Using r2SCAN+rVV10 in the unnamed plane-wave code, we vary the pressure for NiSbS3 (C2/m) until its mean nearest-neighbour distance comes to 2.327 Å, within 0.001 Å. We can run the calculations at 0, 1.5, 3 and 4.5 GPa, and at no other settings.

Starting at 0 GPa, we get 2.343 Å. The current result is too high. We know that pressure usually brings the atoms closer together, so we move to 1.5 GPa, and the value there is 2.335 Å. A straight line through the last two runs reaches the target at about 3.0 GPa. The nearest available setting is 3 GPa, which gives 2.327 Å. This is within the tolerance, so the search ends here.